Search over biaxial strain in the (0001) plane for a chosen mean nearest-neighbour distance of ZrHfSnS6 (P3m1)

For ZrHfSnS6 (P3m1) we search for the biaxial strain in the (0001) plane that gives a mean nearest-neighbour distance of 2.5574 Å within 0.0009 Å. Each run is a PET-OMat-S+D3(BJ) calculation in UPET. Calculations can be done at 0, +0.75, +1.5 and +2.25 %, and at no other setting.

Starting point: +0.75 %, which gives 2.5644 Å. The current result is too high. It helps to recall that stretching a crystal usually moves its atoms apart. Following that, we moved to 0 %, with a result of 2.5580 Å. This is close enough to the target of 2.5574 Å, and the search stops after two runs.